Which of 12 crystals that contain selenium has a minimum direct gap of 1.090 eV, within 0.070 eV, is determined by calculating the minimum direct gap for one candidate at a time with AM05 in Elk 10.4.9. All structures had previously been relaxed using PBE. Known values of mean atomic mass for all candidates are given in the following table.

| candidate | structure | mean atomic mass (u) |
|---|---|---|
| PbSe | rock salt | 143.09 |
| ZnSe | wurtzite | 72.18 |
| HgSe | P3_221 | 139.78 |
| Zn2SeS | P3m1 | 60.45 |
| ZrPbSeO2 | P4mm | 81.88 |
| Mg3ZnSe4 | P-43m | 56.77 |
| ZnCd3Se4 | P-43m | 89.81 |
| CuBiSeO | P4/nmm | 91.87 |
| In2Se3 | Imm2 | 93.31 |
| MgPbSeS | R3m | 85.63 |
| ZrSe2 | P4_2/nmc | 83.06 |
| Cd2TeSe | P-4m2 | 107.85 |

Among crystals that contain selenium, a higher mean atomic mass has mostly gone with a smaller minimum direct gap in earlier results. The choice of candidate is guided by this.

The first candidate is ZrPbSeO2, with a calculated minimum direct gap of 2.281 eV.

With the result too high, HgSe is calculated next, as its mean atomic mass of 139.78 u is higher. The value obtained is 1.127 eV.

This result is close enough to 1.090 eV, and the crystal is taken as the one sought. In total, two runs were made.